The aim was to find which of 14 crystals of space group I-42d that contain selenium has a volume per atom of 23.62 Å³, within 0.40 Å³. Candidates were calculated one after another using PET-OMAD-S in UPET.

For all candidates, the mean atomic mass is known in advance, as listed below.

| candidate | mean atomic mass (u) |
|---|---|
| CuAsSe2 | 74 |
| LiTlSe2 | 92 |
| Hg2TeSe | 152 |
| LiInSe2 | 70 |
| Zn2SeS | 60 |
| Be2TeSe | 56 |
| AlAuSe2 | 95 |
| CuBSe2 | 58 |
| SiSe2 | 62 |
| AlAgSe2 | 73 |
| GaCuSe2 | 73 |
| InAgSe2 | 95 |
| TlCuSe2 | 106 |
| TlAgSe2 | 118 |

Among crystals of space group I-42d that contain selenium, a higher mean atomic mass mostly goes with a larger volume per atom, according to earlier results. We use this to guide the search. TlCuSe2 was calculated first and gave a volume per atom of 25.09 Å³. To lower the result, the next candidate needed a lower mean atomic mass. AlAuSe2, with 95 u, gave 23.88 Å³. It is therefore the crystal that was looked for. The search required two runs.